Screening crystals of space group P-6m2 for a given elastic constant C44

Using SevenNet-l3i5 in SevenNet, the elastic constant C44 is calculated for candidates from a set of 9 crystals of space group P-6m2, one after another, until one reaches 34.7 GPa within 2.0 GPa. From earlier calculations, the volume per atom is known for every candidate. The values are shown below.

```
candidate   volume per atom (Å³)
Co12PdIr3                 12.171
Sr2Cd5Ni5                 20.033
La2HSeSF                  19.840
Sr2Cd5Co5                 20.392
RbIn6Ag4                  25.416
Y4As2S3                   25.734
ZnCr4SnC2                 12.016
CoPd2RuGe2                14.004
NbMnFe4                   12.608
```

Earlier results for crystals of space group P-6m2 indicate that the volume per atom and the elastic constant C44 mostly move in opposite directions. Candidates with a larger volume per atom are therefore expected to have a lower elastic constant C44.

Starting with ZnCr4SnC2, the search obtains an elastic constant C44 of 39.1 GPa. Since the result is above the target, a crystal with a larger volume per atom is chosen next. This is NbMnFe4, whose volume per atom is 12.608 Å³, and its result is 65.8 GPa. The result for NbMnFe4 moved away from the target, against the rule of thumb, so the volume per atom is not the only factor that matters. The search continues. Since the result is above the target, a crystal with a larger volume per atom is chosen next. This is Sr2Cd5Co5, whose volume per atom is 20.392 Å³, and its result is 20.6 GPa. The result lies below the target, so the search turns to La2HSeSF, whose volume per atom of 19.840 Å³ is smaller. Its calculated value is 34.9 GPa. That result is within the tolerance, so this is the crystal that was sought.